At which biaxial strain in the (0001) plane does Mg2TaMoO6 (R3) have a density of 6.368 g/cm³? A deviation of up to 0.006 g/cm³ is accepted. The search uses PBEsol calculations run in VASP 6.6.1. Runs are possible only at the following settings: 0, +0.5, +1 and +1.5 %.

At 0 %, the first run gives 6.383 g/cm³. The last result was too high. It follows from physics that stretching a crystal usually lowers its density. The search accordingly proceeds to +1 %. The run gives 6.322 g/cm³. The results at 0 % and +1 % enclose the target. So +0.5 %, which lies between them, is tried next. It gives 6.352 g/cm³. The search ends without a match. The target, 6.368 g/cm³, falls between the results for 0 % and +0.5 %. These two settings are adjacent. Neither lies within the tolerance. The best result is 6.383 g/cm³, obtained with 0 %. Interpolating linearly gives about +0.24 %.